This search targets a net spin moment per atom of 0.889 μB, within 0.004 μB, for YMn6Ge2Sn4 (P6/mmm), varying the share of Sn replaced by Si. All runs use PBE in CP2K. Calculations are available only at the following settings: 0, 25, 50, 75 and 100 %.

At 0 %, the first run yields 0.988 μB.

The first run used the extreme setting at one end of the available range, and its value was already too high. Only settings on one side of it could therefore bring the value down, and the next run used 50 %, which gave 0.928 μB.

A linear estimate based on the last two runs points to about 83 %, and the nearest available setting, 75 %, yields 0.899 μB.

The last change moved toward the target but fell short, so the next run is at 100 %, further in the same direction. It gives 0.880 μB.

The search ends without a match. The settings 75 % and 100 % are adjacent, and their results bracket the target of 0.889 μB, yet both fall outside the tolerance. The closest result, 0.880 μB, belongs to 100 %. A straight line between the two results meets the target at approximately 88 %.

The table below lists all runs described above, in the order in which they were made.

| share replaced (%) | net moment per atom (μB) |
|---|---|
| 0 | 0.988 |
| 50 | 0.928 |
| 75 | 0.899 |
| 100 | 0.880 |